Finding the biaxial strain in the (0001) plane that gives TaMoS4 (P-6m2) a chosen in-plane stress

For TaMoS4 (P-6m2), we search for the biaxial strain in the (0001) plane that brings the in-plane stress to -3.1 GPa, allowing a deviation of 0.5 GPa. All runs use PBE+D3(BJ) in VASP 6.6.1. Only the following settings are available for runs: -2, -1, +1 and +2 %.

The first run, at +1 %, gives 2.6 GPa. The value so far is too high. Since more stretching needs more tensile stress, the next setting should be -2 %. The run at -2 % gives -5.9 GPa. From a straight line through the last two points we estimate -1.0 %. The closest setting available is -1 %, giving -2.9 GPa. That is within the tolerance, and the search is complete.